This section searches 14 crystals that contain gold for one with a mean nearest-neighbour distance of 2.87 Å to within 0.03 Å, calculating the mean nearest-neighbour distance of each candidate in turn with PW91 in SIESTA 5.4.2.

The mean atomic mass of each candidate is already known:

\begin{tabular}{lrr}
\hline
candidate & structure & mean atomic mass (u) \\
\hline
AuPd3 & Cu3Au type & 129 \\
CrAuS2 & R3m & 78 \\
Ni4CuAuSn2 & R-3m & 92 \\
Na4Au2CS & Amm2 & 66 \\
TaAu & CsCl type & 189 \\
CoAuSi2 & Pmn2\_1 & 78 \\
Cu2AuSn & P-6m2 & 111 \\
Au2PbO4 & I4\_1/a & 95 \\
TiAu & CsCl type & 122 \\
Li2NiAuO4 & I-4m2 & 42 \\
Na4Au2TeC & Amm2 & 78 \\
AuPt & P4/mmm & 196 \\
SrAu2O4 & I4\_1/a & 78 \\
Cu2AuAsSe4 & P-42m & 89 \\
\hline
\end{tabular}

Trend for crystals that contain gold from earlier results: higher mean atomic mass, mostly larger mean nearest-neighbour distance. The search follows this trend. First, Li2NiAuO4 is calculated, giving 2.04 Å. Too low. Moving to a higher mean atomic mass, TaAu (189 u) is calculated next and gives 2.86 Å. This meets the target within the tolerance, and the search among the crystals ends here.